Finding a crystal with a given maximum zone-centre phonon frequency without LO shift among crystals of space group Cm that contain nitrogen

It was to be found which of 13 crystals of space group Cm that contain nitrogen reaches a maximum zone-centre phonon frequency without LO shift of 496 cm⁻¹, within 20 cm⁻¹. For this, the candidates were calculated one at a time with PET-MAD-S 1.6, using UPET. The mean atomic mass is already known for every candidate and is listed below:

```
candidate   mean atomic mass (u)
Ga2B2PN3                   29.26
ScAlIn4N6                  51.27
Al4Ga2AsN5                 32.69
Ta2V3CN4                   58.28
Ti3VC2N2                   30.82
In4SbP2N                   82.12
InB5N6                     21.08
ScGa2In3N6                 51.08
Nb3Mo5N8                   54.41
Ga6SbN5                    50.84
Ga3AsPN                    54.85
Al3Ga3P2N4                 34.01
AlGa2P2N                   40.40
```

Earlier results for crystals of space group Cm that contain nitrogen show that those with a higher mean atomic mass mostly have a lower maximum zone-centre phonon frequency without LO shift, and this was used to guide the choice of candidates. For Al4Ga2AsN5, the first candidate, the maximum zone-centre phonon frequency without LO shift came out as 753 cm⁻¹. Too high a result was obtained, and the next candidate, Nb3Mo5N8, was picked for its higher mean atomic mass of 54.41 u. Its result is 595 cm⁻¹. To bring the result down, Ta2V3CN4 was taken next, as its mean atomic mass of 58.28 u is higher. It gave 670 cm⁻¹. The rule of thumb did not hold for Ta2V3CN4: its result lies further from the target. So more than the mean atomic mass counts, and further candidates were calculated. To bring the result down, In4SbP2N was taken next, as its mean atomic mass of 82.12 u is higher. It gave 494 cm⁻¹. The target of 496 cm⁻¹ is met within the tolerance, so this crystal is the one that was sought.